Using PET-OMat-S in UPET, I search for the biaxial strain in the (001) plane at which the strain normal to the plane of NiF2 (P4_2/mnm) equals -1.2 %, within 0.1 %. The settings at which I am able to carry out runs are -1.6, -0.8, +0.8 and +1.6 %.

I start with a run at +0.8 % and obtain -0.6 %.

My result is too high at this point. Since a crystal that is stretched in a plane usually gets thinner across it, the next setting should be +1.6 %. It gives -1.2 %.

With this I have reached -1.2 % within the tolerance, after two runs in all.